# Mean nearest-neighbour distance of TiNbPb2O6 (P4/mmm) as a function of pressure

TiNbPb2O6 (P4/mmm): vary pressure until the mean nearest-neighbour distance is 2.1121 Å (tolerance 0.0020 Å). Calculated with PET-OMAD-S using UPET. Runs are available only at 0, 2.5, 5 and 10 GPa.

At 10 GPa: 2.0946 Å. Because pressure usually brings the atoms closer together, a value that is too low calls for a step toward 2.5 GPa. Run at 2.5 GPa: 2.1203 Å. From a linear fit to the last two runs, target near 4.9 GPa. Closest setting 5 GPa gives 2.1113 Å. The result is close enough to 2.1121 Å. Search ends.